The pressure giving Ga2TeSe (P-6m2) a minimum optical phonon frequency of 26.25 cm⁻¹ (within 1.00 cm⁻¹) is sought. Each run uses PBE+D3(BJ) in VASP 6.6.1. Runs are available only at 0, 2, 4 and 8 GPa.

First run at 0 GPa gives 18.37 cm⁻¹. Result of the first run is below the target. That run already sat at the limit of the range, so the search can only move one way. 4 GPa gives 29.93 cm⁻¹. Estimate by straight line: 2.7 GPa. Next run at 2 GPa: 26.78 cm⁻¹. This is within the tolerance around the target of 26.25 cm⁻¹, so the search ends here after three runs.